Among 10 crystals that contain tungsten, we seek one whose Debye temperature is 468.66 K, to within 7.00 K. Each candidate is calculated in turn with r2SCAN, using the unnamed plane-wave code. Each candidate's mean atomic mass is known already, and the table below lists it.

```
candidate             mean atomic mass (u)
VW2N3 (P-6m2)                           77
TaW7 (P-4m2)                           183
Ta2WN3 (P-6)                            98
Nb3W5 (Im-3m)                          150
ZrW (Cmmm)                             138
TaWSi2Ge2 (P4/mmm)                      94
TaW2Mo (P4/mmm)                        161
ZrWN (P3m1)                             96
Nb2W3 (R-3m)                           147
RuWSi (half-Heusler)                   104
```

For crystals that contain tungsten, earlier results indicate that the Debye temperature is mostly lower where the mean atomic mass is higher. The choice of candidate is guided accordingly.

We begin with TaWSi2Ge2, for which the calculation gives 520.13 K.

The result exceeds the target. We therefore turn to RuWSi, whose mean atomic mass is higher at 104 u, and obtain 382.22 K.

Joining the last two results by a straight line, we expect the target at a mean atomic mass of roughly 98 u. Among the candidates left, Ta2WN3 (98 u) is nearest, and its result is 472.51 K.

The result matches the target of 468.66 K within the tolerance, so this is the crystal we were looking for.